Target: a density of 3.30 g/cm³ for AlN (zinc blende), within 0.01 g/cm³. The biaxial strain in the (111) plane is varied. Runs use PBEsol in VASP 6.6.1. Runs are available only at -2, -1, 0, +1 and +2 %.

The search starts at 0 %. The result is 3.25 g/cm³.

Current value: too low. It is known that stretching a crystal usually lowers its density. That points to -1 %, which gives 3.30 g/cm³. This is within the tolerance. The search ends.